Among 15 crystals of space group Pmmm, a crystal with a mean nearest-neighbour distance of 2.57 Å, within 0.03 Å, is sought. The candidates are calculated individually with PBE in VASP.

Known values of mean atomic mass for the candidates are listed in the following table.

```json
[
  {"candidate": "ZrGe3O8", "mean atomic mass (u)": 36.4},
  {"candidate": "TiTaCu2", "mean atomic mass (u)": 89.0},
  {"candidate": "CaCuSO", "mean atomic mass (u)": 37.9},
  {"candidate": "CaMnSO", "mean atomic mass (u)": 35.8},
  {"candidate": "SrCaTiSnO6", "mean atomic mass (u)": 39.0},
  {"candidate": "SrCuSO", "mean atomic mass (u)": 49.8},
  {"candidate": "Cr3AlB4", "mean atomic mass (u)": 28.3},
  {"candidate": "BaSrZrTiO6", "mean atomic mass (u)": 46.0},
  {"candidate": "Al3GaCu2", "mean atomic mass (u)": 46.3},
  {"candidate": "In6Ni5Ag", "mean atomic mass (u)": 90.9},
  {"candidate": "MnCoNi2", "mean atomic mass (u)": 57.8},
  {"candidate": "SrCaTaVO6", "mean atomic mass (u)": 45.6},
  {"candidate": "AgPd", "mean atomic mass (u)": 107.1},
  {"candidate": "Zn4Ni2PdPt", "mean atomic mass (u)": 85.1},
  {"candidate": "ZrTaGe2", "mean atomic mass (u)": 104.4}
]
```

In earlier results for crystals of space group Pmmm, the mean atomic mass and the mean nearest-neighbour distance mostly rise together, so that a higher mean atomic mass tends to accompany a larger mean nearest-neighbour distance. This informs the choice of candidate.

1. SrCuSO is calculated first. Its mean nearest-neighbour distance is 2.35 Å.
2. The last value being too low, MnCoNi2 follows, with a higher mean atomic mass of 57.8 u. It returns 2.48 Å.
3. The value lies below the target. Moving to a higher mean atomic mass, the next choice is Zn4Ni2PdPt (mean atomic mass: 85.1 u), with the result 2.59 Å.

This is the crystal that was sought, and the search ends here.